Finding the biaxial strain in the (0001) plane that gives Ge (P6_3/mmc) its desired density

At which biaxial strain in the (0001) plane does the density of Ge (P6_3/mmc) reach 5.22 g/cm³, within 0.01 g/cm³? Calculations with PBE in Quantum ESPRESSO are used to answer this question. Calculations are available only at the following settings: -3, -2, -1 and 0 %.

An initial run is made at 0 %, and it gives 5.04 g/cm³.
It is well established that stretching a crystal usually lowers its density. As the current result was too low, the setting -1 % was the sensible next choice, and it returned 5.13 g/cm³.
On a linear estimate from the last two runs, the target lies near -2.0 %. The nearest setting on offer is -2 %, with a result of 5.22 g/cm³.
The value is acceptably close to 5.22 g/cm³, and no further runs are required.

The runs described above are gathered here in a single table, arranged in the order of their execution.

```
strain (%)  density (g/cm³)
0                      5.04
-1                     5.13
-2                     5.22
```